At which biaxial strain in the plane normal to [001] does TiO2 (rutile) reach a volume per atom of 10.45 Å³, within 0.02 Å³? PBE calculations in the unnamed code answer this. The search is restricted to the settings -3, -1.8, -1.2, -0.6 and 0 %.

Start at 0 %, which gives 10.65 Å³. Value too high. Since stretching a crystal usually gives it more volume, next: -1.2 %, giving 10.48 Å³. Right direction, not far enough, so -1.8 % is next: 10.40 Å³. The search ends without a match. The results for -1.8 % and -1.2 % enclose 10.45 Å³, yet both miss the tolerance, -1.2 % being closer with 10.48 Å³. A straight line gives about -1.43 %.

In order, the runs were as follows.

```
strain (%)  volume per atom (Å³)
0                          10.65
-1.2                       10.48
-1.8                       10.40
```